Tuning the density of Mg2SiGeN4 (Pc) by share of Mg replaced by Zn

Which share of Mg replaced by Zn gives Mg2SiGeN4 (Pc) a density of 3.74 g/cm³, within 0.08 g/cm³? Runs with PBE in VASP are used to find it. Runs are available only at 0, 25, 50, 75 and 100 %.

Starting at 25 %, the calculation gives 4.13 g/cm³.

The value exceeds the target. With only one run the direction is unclear. At 0 %, the second run gives 3.73 g/cm³.

The target is met at 0 %, with 3.73 g/cm³.

By interpolation, the setting for exactly 3.74 g/cm³ is about 0.6 %.